## Locating the biaxial strain in the (001) plane at which AlGa2In3Sb6 (Cm) attains a target volume per atom

This search seeks the biaxial strain in the (001) plane for which AlGa2In3Sb6 (Cm) has a volume per atom of 31.313 Å³, with a tolerance of 0.060 Å³. Each run is a MACE-MPA-0+D3(BJ) calculation performed in MACE 0.3.16. Within this study, a crystal can be evaluated at -1.5, -0.75, 0, +0.75 and +1.5 % only.

A first calculation is made at 0 % and returns 31.651 Å³. The result up to this point is too high. Given that stretching a crystal usually gives it more volume, the setting -1.5 % is examined next. It gives 31.014 Å³. The last two results, joined by a straight line, point to about -0.80 %. Calculation at the nearest available setting, -0.75 %, returns 31.331 Å³. The result lies within the tolerance, so the search is concluded.